At what strain along [0001] under uniaxial stress does the minimum direct gap of GaN (wurtzite) reach 1.748 eV, within 0.010 eV? Calculations with PBEsol in PySCF answer the question. Runs were possible at a fixed set of values, namely 0, +0.8, +1.6 and +2.4 %.

A first run at 0 % returns 1.818 eV. Starting at one end of the range gave a value above the target. The search can now only go in one direction. It continues with +1.6 %. The result there is 1.677 eV.

By a linear estimate, the target lies near +0.79 %. The next run uses the closest setting, +0.8 %. It returns 1.750 eV. This meets the target closely enough, and the search ends.